Minimum direct gap of Ba2SrTi3O9 (P4mm) as a function of biaxial strain in the (001) plane

Calculations with PBEsol, carried out in VASP 6.6.1, are used to find the biaxial strain in the (001) plane that brings the minimum direct gap of Ba2SrTi3O9 (P4mm) to 2.011 eV, within 0.010 eV. Runs exist for 0, +0.8, +1.6 and +2.4 % only.

The search begins at +2.4 %, with a result of 1.929 eV.
Too low a value at the very first setting, which lies at one end of the range, leaves settings on one side only. Of these, +0.8 % is tried next and gives 2.098 eV.
Drawing a straight line through the two latest results puts the target near +1.62 %. At +1.6 %, the nearest setting, the result is 2.014 eV.
With that, the result lies within the tolerance, and the search stops after three runs.

For reference, the runs appear here in the order in which they were made.

```
strain (%)  minimum direct gap (eV)
2.4                           1.929
0.8                           2.098
1.6                           2.014
```